We want the pressure at which the density of VNi3 (I4/mmm) comes to 8.404 g/cm³, give or take 0.030 g/cm³. Calculations with MACE-MPA-0 in MACE should tell us. For this study, runs are limited to 0, 4, 8 and 16 GPa, with nothing in between.

The first run, at 0 GPa, gives 8.316 g/cm³. So far the result is too low. We know that pressure raises the density, so that points to 8 GPa as the next setting. It gives 8.604 g/cm³. A straight line through the last two runs reaches the target at about 2.4 GPa. The nearest available setting is 4 GPa, which gives 8.465 g/cm³. Neither 0 GPa nor 4 GPa gets within the tolerance, although the target of 8.404 g/cm³ lies between their results. The closer of the two is 4 GPa (8.465 g/cm³). Drawing a straight line between them, the target would be reached at roughly 2.4 GPa.